The task is to find the biaxial strain in the (10-10) plane at which HfFe6Ge6 (P6/mmm) has a volume per atom of 13.409 Å³, within 0.020 Å³. Each trial is a PET-OMat-S calculation in UPET. The settings at which a run can be made are -2.4, -1.6, -0.8 and 0 %, and none besides.

Starting at 0 %, the result is 13.721 Å³. As the current value is too high and stretching a crystal usually gives it more volume, the search moves to -0.8 %. This gives 13.566 Å³. A straight line through the last two runs reaches the target at about -1.61 %. The nearest available setting is -1.6 %, which gives 13.419 Å³. This is within the tolerance, so the search stops here.

For reference, the following table gathers every run made in this exercise, in the order performed.

```
strain (%),volume per atom (Å³)
0,13.721
-0.8,13.566
-1.6,13.419
```